### Adjusting the strain along [100] under uniaxial stress to bring WMo3Te8 (Pmm2) to a target density

Aim: find the strain along [100] under uniaxial stress at which WMo3Te8 (Pmm2) has a density of 8.18 g/cm³ (tolerance 0.01 g/cm³). Method: rev-vdW-DF2, run in VASP 6.6.1. The available settings are -1, 0, +1 and +2 %. No runs are possible between or beyond them.

Began at 0 % and got 8.14 g/cm³. The result is too low, and stretching a crystal usually lowers its density. Moved to −1 % accordingly, which gives 8.19 g/cm³. That meets the target of 8.18 g/cm³ within tolerance. No further runs needed.